Using PySCF with B3PW91, candidates among 12 crystals of three elements are calculated one by one until one has a minimum direct gap of 3.94 eV, within 0.10 eV. Structures used here were first relaxed at the PBEsol level.

Known mean atomic masses of the candidates:

```
candidate        mean atomic mass (u)
In4As3P (Amm2)                     89
GaAlAs2 (P-4m2)                    62
Ga2SbP (P-4m2)                     73
Pb4Te3S (Pm)                      155
KNbO3 (P4mm)                       36
InCuSe2 (P-4m2)                    84
BaTiO3 (P4mm)                      47
TiSnS4 (I-4)                       49
InAlSb2 (P-4m2)                    96
Ba2SbI (P3m1)                     131
TiGeO3 (P4mm)                      34
Al2SbP (P-4m2)                     52
```

For crystals of three elements, earlier results link a higher mean atomic mass with a smaller minimum direct gap in most cases. Candidates are picked with this in mind.

For Al2SbP, taken first, the minimum direct gap is 1.72 eV. To bring the value up, TiGeO3 is chosen (mean atomic mass 34 u, lower). Result: 4.31 eV. On a linear estimate, the required mean atomic mass is about 37 u. The nearest remaining crystal, KNbO3 with 36 u, gives 4.09 eV. To bring the value down, BaTiO3 is chosen (mean atomic mass 47 u, higher). Result: 3.88 eV. This is the crystal that was looked for, so the search stops here.